Finding the biaxial strain in the (10-10) plane that gives NiTe2 (CdI2 type) the wanted Fermi velocity

To find out which biaxial strain in the (10-10) plane brought the Fermi velocity of NiTe2 (CdI2 type) to 6.19 ×10⁵ m/s (within 0.02 ×10⁵ m/s), I did a series of calculations in SIESTA with LDA. The calculations could only be run at -1.5, -0.75, 0, +0.75 and +1.5 %.

My first run was at 0 %. It gave 6.07 ×10⁵ m/s. This was too low. With only one result I could not tell which way to move, so the second run was at -1.5 %, giving 6.18 ×10⁵ m/s. That matched the target of 6.19 ×10⁵ m/s within the tolerance, so I stopped.